The aim is to find the strain along [0001] under uniaxial stress that brings the transverse strain of AlIn6Sb7 (R3m) to 0.484 %, within 0.040 %. This is done by a sequence of calculations with r2SCAN in VASP 6.6.1. The settings open to calculation are restricted to -2, -1, +1 and +2 %.

A first calculation is made at +1 %, giving -0.216 %. The value obtained so far is too low. Since a crystal that is stretched in one direction usually shrinks across it, the next run is made at -1 %, which gives 0.228 %. A linear estimate from the last two runs places the target at about -2.2 %. The run is therefore made at -2 %, the nearest available setting, and yields 0.469 %. Since this falls within the tolerance, the search is complete, three runs having been made.